Of 11 single layers, the aim was to identify one with an ionisation energy of 5.10 eV, to within 0.05 eV. The ionisation energy was obtained with PBE+D3 in SIESTA, candidate by candidate. The structures used here had previously been relaxed with PBE+D3(BJ). The band gap of each candidate was already known from earlier calculations and is listed below.

```
candidate    band gap (eV)
InS                    2.0
Ga3In3Se4S2            1.9
Bi2Se3                 1.0
InSe                   1.8
Bi4AsTe4Cl             0.3
GaSe                   2.2
InTe                   1.7
CaCdI4                 2.5
GeSnSe4                0.3
AlAgCl4                3.5
Bi4Sb2Te9              0.9
```

Previous results for single layers indicated that the band gap and the ionisation energy mostly rose together, with a larger band gap usually meaning a higher ionisation energy. This informed the selection. First, InTe was calculated, with a result of 5.39 eV. To bring the value down, the search moved to a smaller band gap: Bi4Sb2Te9, with 0.9 eV, gave 5.13 eV. This crystal met the target within the tolerance, which concluded the search after two runs.